## Nb5N6 (P6_3/mcm): setting the density by biaxial strain in the (11-20) plane

This brief seeks the biaxial strain in the (11-20) plane that brings the density of Nb5N6 (P6_3/mcm) to 7.81 g/cm³ within 0.03 g/cm³, using LDA in VASP. No settings other than -1.5, 0, +1.5 and +3 % are available for calculation.

First run: 7.56 g/cm³ at +1.5 %. Current value: too low. As stretching a crystal usually lowers its density, the search turns to -1.5 %, which returns 7.87 g/cm³. With the target bracketed by -1.5 % and +1.5 %, the next run is at 0 %, which gives 7.72 g/cm³. Between -1.5 % and 0 % the result crosses 7.81 g/cm³, but no available setting gets close enough. The nearer of the two is -1.5 % (7.87 g/cm³). A straight-line estimate places the target at about -0.9 %.